# Finding the share of Ge replaced by Si that gives Ge3Sn3N8 (Imm2) a target lattice parameter b

For Ge3Sn3N8 (Imm2), the share of Ge replaced by Si is varied until the lattice parameter b comes to 6.015 Å within 0.007 Å. Runs use VASP 6.6.1 with PBEsol. Each run must use one of the following settings: 0, 33.3, 66.7 and 100 %.

Run 1 at 66.7 %: 6.060 Å.

The result lies above the target, and a single run gives no direction. The run at 0 % gives 6.161 Å.

Drawing a straight line through the last two runs puts the target at about 96 %. The run at 100 %, nearest to it, gives 6.017 Å.

The tolerance is met, which completes the search after three runs.